Selecting one of the point defects in crystals that contain oxygen by its change in volume per atom

Which of 9 point defects in crystals that contain oxygen has a change in volume per atom of 2.3 %, within 0.3 %? The change in volume per atom is calculated for one candidate at a time with CHGNet 0.3.0 in the chgnet package.

The candidates and their distance to the site's neighbours, as found in earlier calculations, are as follows.

```
candidate  crystal structure                                                             defect  mean distance to neighbours (Å)
HfTiPb2O6               Pmm2                                                           8.33% Cl                             2.75
TiO2                    Imma  Er-doped, +3% biaxial strain in the (100) plane, cell of 30 atoms                             2.18
NaMnO2                  P2/c                                         Co-doped, cell of 32 atoms                             1.93
MgCdSn2O6                 R3                                          V-doped, cell of 40 atoms                             2.02
CaTiO3                  Pnma                                          P-doped, cell of 40 atoms                             2.27
LiNbO3                   R3c                                                             25% Mn                             2.22
CdSeO3                  Pnma                                                            4.17% N                             1.73
MgZnCdO3                P3m1                                          P-doped, cell of 36 atoms                             2.51
SnO2                P4_2/mnm                                         Ti-doped, cell of 24 atoms                             2.00
```

For point defects in crystals that contain oxygen, earlier results suggest that the change in volume per atom is mostly larger where the distance to the site's neighbours is larger. The choice of candidates follows this trend.

The first candidate is P-doped MgZnCdO3, with a change in volume per atom of 3.1 %.

Since the value is too high, the search turns to a smaller distance to the site's neighbours, choosing P-doped CaTiO3 (2.27 Å). It gives 5.2 %.

The result for P-doped CaTiO3 does not follow the rule of thumb and lies further from the target. Other factors besides the distance to the site's neighbours play a part, and the search goes on. To bring the value down, a crystal with a smaller distance to the site's neighbours is chosen: Ti-doped SnO2, at 2.00 Å. It gives −1.7 %.

By a linear estimate from the last two results, the target lies near a distance to the site's neighbours of 2.16 Å. The closest remaining candidate is Er-doped TiO2 (2.18 Å), which gives 2.3 %.

That matches the target of 2.3 %, and the search stops with this crystal.